**Selecting from crystals that contain tungsten by maximum zone-centre phonon frequency without LO shift**

Problem: which of the 9 crystals that contain tungsten has a maximum zone-centre phonon frequency without LO shift of 716.0 cm⁻¹, to within 20.0 cm⁻¹? The maximum zone-centre phonon frequency without LO shift is calculated with PET-OMAD-S in UPET, one candidate at a time.

We begin with the mean nearest-neighbour distance of each candidate, known from earlier calculations.

```
candidate        mean nearest-neighbour distance (Å)
WMoSi3Ge (Amm2)                               2.6035
TiTaAlW (F-43m)                               2.7491
Nb6WC2O5 (P3m1)                               2.1953
TiVWSi6 (P2)                                  2.4957
Nb2W3 (I4/mmm)                                2.7553
Ta3WN4 (P-3m1)                                2.1959
Ag2W3O9 (P-3m1)                               2.0411
V2WMoSi8 (Cmm2)                               2.5486
MgWSe4 (P2/c)                                 2.4539
```

Among crystals that contain tungsten, a larger mean nearest-neighbour distance has mostly gone with a lower maximum zone-centre phonon frequency without LO shift in earlier results, and we use this to choose. Candidate 1 is Nb2W3, with a maximum zone-centre phonon frequency without LO shift of 235.4 cm⁻¹. Since the value falls short of the target, we choose a smaller mean nearest-neighbour distance: Nb6WC2O5 (2.1953 Å), which gives 669.0 cm⁻¹. Too low, so Ag2W3O9 is tried next, with its smaller mean nearest-neighbour distance of 2.0411 Å. Result: 863.9 cm⁻¹. Hence the search for the target of 716.0 cm⁻¹ ends after three runs with no match. Both the guiding rule and the results obtained call for a mean nearest-neighbour distance between 2.0411 Å and 2.1953 Å, and none of the candidates still untried meets this. The nearest was Nb6WC2O5's value of 669.0 cm⁻¹.